Calculations with PET-MAD-S 1.6 in UPET are used to find, among 10 crystals of two elements, one whose elastic constant C44 is 51.26 GPa within 2.00 GPa. Candidates are taken one at a time. Earlier calculations provide the volume per atom of every candidate, as listed in the following table.

| candidate | structure | volume per atom (Å³) |
|---|---|---|
| Sn3P4 | P6_3/m | 29.654 |
| AlAs | zinc blende | 22.926 |
| TiMo3 | P4/mmm | 15.817 |
| Si9Sn | I-4m2 | 21.448 |
| InSb | rock salt | 28.053 |
| TlI | rock salt | 43.606 |
| Ag3Pt | I4/mmm | 16.691 |
| Al6Ag | R-3 | 16.041 |
| Nb3S4 | P6_3/m | 19.555 |
| TiOs | CsCl type | 14.739 |

Previous work on crystals of two elements shows that a larger volume per atom usually goes with a lower elastic constant C44. Within crystals of two elements, this serves as a guide when choosing which candidate to calculate. Beginning with TiOs, the result is 74.67 GPa. The result is above the target, which points to a crystal with a larger volume per atom. AlAs, whose volume per atom is 22.926 Å³, gives 52.39 GPa. Being within the tolerance, this crystal satisfies the search, and no further candidates are examined.